## Finding the pressure that gives AlP (zinc blende) the wanted mean nearest-neighbour distance

We want to find the pressure at which AlP (zinc blende) has a mean nearest-neighbour distance of 2.33 Å, within 0.01 Å. The runs are done with RPBE+D3 in VASP 6.6.1. Keep in mind that calculations are available only at 0, 1.5, 3 and 6 GPa, so the answer has to be one of these settings.

The first run, at 0 GPa, gives 2.37 Å. So far the result is too high. Recall that pressure usually brings the atoms closer together. Following that, we try 3 GPa next and obtain 2.35 Å.

From the last two runs, a linear estimate gives roughly 6.0 GPa. The closest available choice is 6 GPa, where we find 2.32 Å. This is within the tolerance, so the search stops here.